## The formation energy of Al4As3P (Pmm2) as a function of share of As replaced by Sb

The study seeks the share of As replaced by Sb at which Al4As3P (Pmm2) has a formation energy of -0.195 eV/atom, within 0.010 eV/atom. We run PBEsol in VASP 6.6.1 to find it. Runs are available at 0, 33.3, 66.7 and 100 % and at no other setting.

At 66.7 %, the first calculation yields -0.256 eV/atom. The value lies below the target. With only one run, the direction is unclear, so a second run at 0 % follows and gives -0.466 eV/atom. A straight line through the last two runs reaches the target at about 86 %. The nearest available setting, 100 %, gives -0.190 eV/atom. The result lies within the tolerance, which ends the search after three runs.